The biaxial strain in the (0001) plane at which Al2SbP (R3m) reaches a target in-plane stress

We look for the biaxial strain in the (0001) plane that brings the in-plane stress of Al2SbP (R3m) to 1.5 GPa within 0.3 GPa, using PBEsol in VASP. Runs are possible at -2, -1, +1 and +2 %, and at no other setting.

A first run at −2 % returns −2.9 GPa. We know that more stretching needs more tensile stress. With the current value too low, this points to −1 %, which yields −1.4 GPa. A straight line through the last two runs reaches the target at about +0.9 %. The nearest available setting, +1 %, gives 1.4 GPa. The result meets the target 1.5 GPa within the tolerance, and we stop here after three runs.

All runs from the steps above appear below, in the order of calculation.

\begin{tabular}{lr}
\hline
strain (\%) & in-plane stress (GPa) \\
\hline
-2 & -2.9 \\
-1 & -1.4 \\
1 & 1.4 \\
\hline
\end{tabular}